## Protocol: selecting one of the point defects in crystals that contain germanium by its gap between filled and empty levels

The question is which of 9 point defects in crystals that contain germanium has a gap between filled and empty levels of 0.521 eV, within 0.060 eV. I calculate the gap between filled and empty levels for one candidate at a time with r2SCAN in the unnamed code.

For each candidate the change in volume per atom is available from earlier calculations and is listed here.

```
candidate  crystal structure                      defect  change in volume (%)
ZnGeAs2                I-42d  Nb-doped, cell of 40 atoms                  0.74
SiGeO4                    C2  Bi-doped, cell of 36 atoms                  2.21
Sc2GeTe4               I-4m2  Ga-doped, cell of 35 atoms                  0.28
La2MgGeO6                R-3  Sb-doped, cell of 70 atoms                  2.15
Li2GeO3               Cmc2_1   N-doped, cell of 36 atoms                  0.91
MgGeP2                 I-42d                    12.5% Pb                  2.31
Si2GeN4                 Imma   O-doped, cell of 28 atoms                  1.07
Ag2GeS3               Cmc2_1  Ga-doped, cell of 36 atoms                 -0.46
ZnGeSb2                I-42d  Sn-doped, cell of 32 atoms                 -0.09
```

For point defects in crystals that contain germanium, earlier results show the change in volume per atom and the gap between filled and empty levels mostly rising together: a larger change in volume per atom, a larger gap between filled and empty levels. I choose the candidates with this in mind.

The first candidate is O-doped Si2GeN4, which gives 0.000 eV. Since the result falls short of the target, I choose Sb-doped La2MgGeO6, with a larger change in volume per atom of 2.15 %. It yields 0.509 eV. The result is close enough to 0.521 eV, so this crystal is my answer.